Tuning the density of CsLaNF (R3m) by strain along [11-20] under uniaxial stress

For CsLaNF (R3m), the density depends on the strain along [11-20] under uniaxial stress. This search finds the strain along [11-20] under uniaxial stress that gives a density of 5.490 g/cm³, within 0.007 g/cm³. The calculations are done with PBE in VASP. Calculations are restricted to the settings -3, -1.5, 0, +1.5 and +3 %.

The starting setting is +1.5 %. The calculated value there is 5.450 g/cm³.

The current value is too low. It is known that stretching a crystal usually lowers its density. The search therefore moves to 0 %, which gives 5.486 g/cm³.

This value lies within the tolerance. The search is complete after two runs.